Pressure needed to reach a target mean nearest-neighbour distance in Te2Se7 (P1)

The task is to find the pressure at which Te2Se7 (P1) has a mean nearest-neighbour distance of 2.5154 Å, to within 0.0007 Å. The calculations use PET-OMAD-S in UPET. The runs were limited to 0, 0.5, 1 and 2 GPa, and any answer has to be chosen from among these settings.

At 0 GPa, the starting point, the result is 2.5102 Å.

Run one used an extreme setting and fell short of the target. With only one direction left to try, 0.5 GPa came next and gave 2.5151 Å. This is close enough to 2.5154 Å to stop, after two runs in total.